At which biaxial strain in the (10-10) plane does the volume per atom of CdHgS2 (P3m1) come to 24.757 Å³ within 0.050 Å³? This was determined from a series of PBEsol calculations performed with VASP. Runs are available at -3.6, -2.4, -1.2 and 0 % and at no other settings.

The initial setting of 0 % results in 25.171 Å³. Given that stretching a crystal usually gives it more volume, and that the value found so far is too high, the search continues at -1.2 %. The result there is 24.911 Å³.

A linear estimate based on the last two points places the target near -1.9 %. We therefore ran at -2.4 %, the closest setting available, and obtained 24.645 Å³. The search ends without a setting inside the tolerance. The results for -2.4 % and -1.2 %, which are neighbours in the list of available settings, bracket the target of 24.757 Å³. The nearer result is that for -2.4 %, namely 24.645 Å³, and a straight line between the two would meet the target at about -1.9 %.